Among 9 crystals of space group P-3m1, the one with an elastic constant C13 of 71.33 GPa is to be found, to within 3.00 GPa. The candidates are calculated one at a time in SevenNet with SevenNet-l3i5. Earlier calculations have provided the volume per atom of all candidates. They are collected in the following table.

| candidate | volume per atom (Å³) |
|---|---|
| ZrAlN2 | 10.91 |
| Zr3HfTi2N6 | 11.30 |
| BaSr2HfTi2O9 | 13.16 |
| ScGa2InS6 | 21.37 |
| Gd8SeS3O8 | 17.61 |
| ScGa2InO6 | 11.64 |
| LaYAl2O6 | 12.89 |
| ScGaCu2O4 | 12.18 |
| ScGa2InSe6 | 26.21 |

The choice of candidates can be guided by earlier results for crystals of space group P-3m1. In those, the elastic constant C13 was mostly lower when the volume per atom was larger. First, ScGa2InO6 is calculated, and a value of 124.77 GPa is found. The result lies above the target. For this reason Gd8SeS3O8 is taken next, as its volume per atom is larger (17.61 Å³). A value of 71.29 GPa is obtained. This crystal is therefore the one that was looked for, and the search is complete.